# Screening crystals of space group P3m1 for a target effective hole mass

Among 8 crystals of space group P3m1, the aim is to find one whose effective hole mass is 0.51 mₑ, within 0.01 mₑ. Each candidate is calculated in turn with PBE+rVV10L using VASP. The calculations start from structures that had already been relaxed with PBE+D3(BJ).

Earlier calculations provide the band gap for all candidates, shown in the table.

```json
[
  {"candidate": "LiAsO2", "band gap (eV)": 1.759},
  {"candidate": "SiPbN2", "band gap (eV)": 0.817},
  {"candidate": "GaIn3Se3S", "band gap (eV)": 0.396},
  {"candidate": "Ga4TeSe3", "band gap (eV)": 0.446},
  {"candidate": "LiPO2", "band gap (eV)": 1.503},
  {"candidate": "WMoTe2Se2", "band gap (eV)": 0.589},
  {"candidate": "Ga3InSe4", "band gap (eV)": 0.495},
  {"candidate": "Al4Se3S", "band gap (eV)": 1.101}
]
```

The choice is guided by a trend seen in earlier results for crystals of space group P3m1: those with a larger band gap mostly show a larger effective hole mass. First, SiPbN2 is calculated. Its effective hole mass is 0.43 mₑ. That is too low, so a crystal with a larger band gap comes next: Al4Se3S, whose band gap is 1.101 eV. It gives 0.45 mₑ. The result is below the target. The next candidate, LiPO2, has a larger band gap of 1.503 eV and gives 0.51 mₑ. With this result the target is met, and the search among the crystals is complete.